The search looks for the pressure that brings the density of LuTaO4 (P-4m2) to 10.48 g/cm³ within 0.03 g/cm³, using PET-OMat-S calculations in UPET 0.3.1. Runs are possible only at 0, 3, 6 and 12 GPa.

The first run, at 0 GPa, gives 10.33 g/cm³.

The current value is too low. Since pressure raises the density, the next run uses 3 GPa, which gives 10.50 g/cm³. The tolerance is met, which completes the search after two runs.